I searched for the strain along [010] under uniaxial stress at which the volume per atom of Al2SbAs (Pmn2_1) comes to 26.08 Å³, with a tolerance of 0.04 Å³, running MACE-MPA-0 in MACE 0.3.16. The only settings I can do runs at are -4.5, -3, -1.5 and 0 %.

At -1.5 % the first calculation gives 26.14 Å³. The result so far is too high, and stretching a crystal usually gives it more volume. That points to -4.5 %, and the run there gave 25.79 Å³. The results at -4.5 % and -1.5 % are on either side of the target, so I picked -3 % in between and got 25.96 Å³. Between the neighbouring settings -3 % and -1.5 %, the result crosses 26.08 Å³, yet both miss the tolerance. The best I have is -1.5 %, at 26.14 Å³. If you draw a straight line between the two, it reaches 26.08 Å³ at about -2.0 %.